This search looks for the biaxial strain in the (0001) plane that gives FePdSi4 (R-3m) a mean nearest-neighbour distance of 2.299 Å ± 0.001 Å. The runs are made with r2SCAN in VASP. Results can be obtained at -2.25, -1.5, -0.75 and 0 % only.

At 0 %, the first calculation gives 2.303 Å. So far the value is too high. It is known that stretching a crystal usually moves its atoms apart. This points to -0.75 % as the next setting. The result is 2.300 Å. This is within the tolerance. The search ends.